Locating the pressure at which MnGa4FeO8 (F-43m) reaches a target lattice parameter a

This section determines the pressure that gives MnGa4FeO8 (F-43m) a lattice parameter a of 8.43 Å, within 0.01 Å, from MACE-MPA-0 calculations in MACE. The available settings are limited to 0, 3, 6 and 9 GPa.

At 0 GPa, the first calculation yields 8.57 Å. We know that pressure usually shortens the lattice parameters. As the present value is too high, the search continues with 3 GPa and obtains 8.52 Å. A straight line through the last two runs reaches the target at about 8.4 GPa. The nearest available setting is 9 GPa, which gives 8.43 Å. This lies within the tolerance of the target, and the search ends here.